# Search for a given band gap among crystals of space group P1

The aim is to identify, among 9 crystals of space group P1, a crystal whose band gap is 2.827 eV within 0.090 eV. Calculations with AM05 in SIESTA are performed on one candidate at a time. The crystal structures used in these calculations had previously been relaxed with PBEsol. The following table lists the candidates together with their mean atomic mass, which is already known.

| candidate | mean atomic mass (u) |
|---|---|
| Sc2GeTe2Se2 | 82.2 |
| TiGe3N4O2 | 35.4 |
| PdPt3Si2Ge2 | 111.6 |
| In2Se2S | 83.9 |
| HfTa2Nb2C5 | 78.6 |
| In4Se5S | 88.6 |
| MgHf2CdFe4Re4 | 121.8 |
| TaNb3N4O4 | 48.3 |
| Ti3GeN4O2 | 30.4 |

Among crystals of space group P1, previous calculations indicate that a higher mean atomic mass generally accompanies a smaller band gap. The search is directed accordingly. The first calculation concerns In2Se2S and yields a band gap of 1.214 eV. Since the value falls short of the target, the search turns to a crystal with a lower mean atomic mass, namely TiGe3N4O2 (35.4 u). The result is 2.785 eV. The value lies within the tolerance of the target, and the crystal sought has been identified after two runs.